The mean nearest-neighbour distance of Mn2CoCuSb2 (P-4m2) should come to 2.5659 Å (tolerance 0.0020 Å). The biaxial strain in the (100) plane is varied, and each setting is calculated with MACE-MPA-0 in MACE. The available settings are -1.5, 0, +1.5 and +3 %, and no others can be run.

At +3 % the result is 2.5692 Å. So far the value is too high. Known from physics: stretching a crystal usually moves its atoms apart. Next run uses 0 % and gives 2.5541 Å.

Since the target falls between 0 % and +3 %, the next run is at +1.5 %, between them: 2.5612 Å. Neighbouring settings +1.5 % and +3 % bracket 2.5659 Å, and neither result is within the tolerance. So no setting is found. +3 % comes closest with 2.5692 Å. Interpolating linearly gives about +2.4 % for the target.